Which of 9 crystals of space group Cm has a band gap of 0.22 eV within 0.03 eV? Candidates calculated in turn with mBJ using VASP. Input structures: relaxed with PBE+D3(BJ). Mean atomic mass is available for every candidate:

```
candidate      mean atomic mass (u)
InBi2SbTe4Se2                132.29
Hf2SiGeTe8                   123.21
Cd2AsPTe6                    109.63
InBi2SbTeSe5                 117.70
W2MoSe3S3                     88.52
W4Se7S                       110.02
InBi2SbTe6                   142.01
BiSb3Te4S2                   114.88
Sn3Se2S4                      71.37
```

Among crystals of space group Cm, those with a higher mean atomic mass have mostly had a smaller band gap in earlier results, so the search uses mean atomic mass as a guide. Start with Sn3Se2S4: 1.59 eV. Too high, so the search moves to a higher mean atomic mass. InBi2SbTe4Se2, with 132.29 u, gives 0.23 eV. This is the crystal sought. Search closed.